### MoTe2 (single layer): setting the work function by biaxial strain in its plane

The question is which biaxial strain in its plane brings the work function of MoTe2 (single layer) to 4.488 eV, within 0.010 eV. Calculations with PBE in the unnamed plane-wave code answer it. Runs are possible only at 0, +1.5, +3 and +6 %.

At +1.5 %, the first result is 4.592 eV. The value exceeds the target. One run cannot show which way to go. A second run at +3 % gives 4.666 eV.

A straight line through the last two results points to roughly -0.6 %. The next run uses 0 %, the nearest setting. It yields 4.493 eV. The value falls inside the tolerance. The search took three runs in all.